## Searching films with (100) faces for a target electron affinity

Here the question is which of 12 films with (100) faces gives an electron affinity of 2.810 eV. A deviation of 0.070 eV is allowed. The electron affinity is calculated candidate by candidate, using HSE06@PBE in GPAW. The geometries were not relaxed in this step. They had been relaxed with r2SCAN before. We start from known values. Earlier calculations give the band gap of all candidates, listed here.

| candidate | crystal structure | film | band gap (eV) |
|---|---|---|---|
| LaTaSiGeO8(100) | I-4m2 | 6.9 Å | 4.824 |
| Mg2SeS(100) | Pmmn | 7.5 Å | 2.530 |
| Ga5As4P(100) | Imm2 | 7.9 Å | 1.702 |
| CaSO4(100) | Cmcm | 10.5 Å | 7.469 |
| CdHgS2(100) | Pmn2_1 | 6.3 Å | 2.535 |
| Ga5P4N(100) | Imm2 | 3.7 Å | 2.941 |
| CO2(100) | P4_12_12 | 6.0 Å | 6.874 |
| BaZrS3(100) | Pnma | 7.1 Å | 2.812 |
| ZrBN2Cl(100) | I-4m2 | 5.9 Å | 3.375 |
| KAuS(100) | Cmcm | 15.7 Å | 2.954 |
| SiGe5(100) | I-4m2 | 6.0 Å, H-capped | 2.124 |
| ZnSiN2(100) | Pna2_1 | 7.9 Å | 3.442 |

Earlier results for films with (100) faces show a trend. Those with a larger band gap mostly have a smaller electron affinity. This guides the choice.

1. First comes Ga5P4N(100). Its result is 3.424 eV.
2. The result is above the target. A crystal with a larger band gap is needed. ZnSiN2(100) has a band gap of 3.442 eV, and it gives 3.076 eV.
3. The value is too high. The next crystal, CO2(100), has a larger band gap: 6.874 eV. It gives 2.740 eV.

That is close enough to 2.810 eV. So this crystal is the answer. It took three runs.